Target: a substitution energy of 2.1 eV, within 0.1 eV. Candidates: 14 hafnium-doped crystals. Each is calculated with PBE in GPAW, one at a time. For each candidate, the distance to the site's neighbours from earlier calculations is shown in the table.

```
candidate  crystal structure                                                                 defect  mean distance to neighbours (Å)
Zr2BC                   R-3m                                             Hf-doped, cell of 28 atoms                            2.388
Li                       bcc                                             Hf-doped, cell of 54 atoms                            3.040
Ta5NbC6                 P2/m                                             Hf-doped, cell of 24 atoms                            2.276
TaB2                  P6/mmm  Hf-doped, +0.75% biaxial strain in the (0001) plane, cell of 24 atoms                            2.464
Mo                       bcc                                             Hf-doped, cell of 32 atoms                            2.798
La2Bi                 I4/mmm                                             Hf-doped, cell of 30 atoms                            3.231
TiCo6W                P4/mmm                                             Hf-doped, cell of 32 atoms                            2.602
ZrTiN2                  R-3m                                             Hf-doped, cell of 28 atoms                            2.213
Li2TaNbS6             Pmc2_1                                             Hf-doped, cell of 40 atoms                            2.542
CaBe2Ge2              P4/nmm                                             Hf-doped, cell of 40 atoms                            3.075
TiTaNbC3                P3m1                                             Hf-doped, cell of 24 atoms                            2.260
ZrC                rock salt                                             Hf-doped, cell of 32 atoms                            2.341
Ta2NbSi6                C222                                             Hf-doped, cell of 36 atoms                            2.745
Ba3N                P6_3/mcm                                             Hf-doped, cell of 24 atoms                            1.987
```

Among hafnium-doped crystals, earlier results link a larger distance to the site's neighbours to a higher substitution energy in most cases. We use this to choose.

First candidate: Hf-doped Li2TaNbS6. Result: -0.5 eV.

This is too low. A crystal with a larger distance to the site's neighbours is next: Hf-doped La2Bi, with 3.231 Å. It gives 2.2 eV.

This meets the target of 2.1 eV. The search ends here.